# Pressure as a control on the volume per atom of BN (wurtzite)

The question here concerns BN (wurtzite): for what pressure is its volume per atom equal to 5.786 Å³, within 0.006 Å³? I address it with MS2, as implemented in GPAW. The available data are limited to the settings 0, 2, 4 and 8 GPa.

The run at 0 GPa, with which I began, gives 5.846 Å³. The search has so far produced a value that is too high. As pressure lowers the volume per atom, the setting to try next is 2 GPa. Its result is 5.817 Å³.

On a linear estimate from the last two runs, the target lies at about 4.1 GPa. The next run was therefore at 4 GPa, which is as close as the settings allow, and it gives 5.789 Å³. At 4 GPa the result, 5.789 Å³, meets the target. The search is therefore complete after three runs.

I summarise the runs of this section in the table below, keeping the order in which they were done.

| pressure (GPa) | volume per atom (Å³) |
|---|---|
| 0 | 5.846 |
| 2 | 5.817 |
| 4 | 5.789 |